The volume per atom of ZrO2 (P2_1/c) is to be brought to 11.662 Å³ (tolerance 0.020 Å³) by varying the strain along [001] under uniaxial stress. Each run uses rigid-ion Morse in LAMMPS 22 Jul 2025. Available settings for the runs: -4.5, -3, -1.5 and 0 %. No other values can be run.

At 0 % the first run gives 11.799 Å³. With the value too high, -1.5 % is taken next, since stretching a crystal usually gives it more volume. Obtained: 11.672 Å³. The target was 11.662 Å³, and this result is within tolerance. Done.